At which pressure does the density of WPb3O6 (Fm-3m) come to 9.810 g/cm³, within 0.020 g/cm³? We find out with PET-OMAD-S in UPET. We restrict the search to the settings we can compute, which are 0, 1.5, 3 and 6 GPa.

We begin with 0 GPa. This gives 9.564 g/cm³. Our current result is too low. Because pressure raises the density, we choose 1.5 GPa next. That run gives 9.684 g/cm³. The linear estimate from the last two runs is about 3.1 GPa. The nearest setting we can use is 3 GPa. The result is 9.796 g/cm³. This is close enough. We end the search here.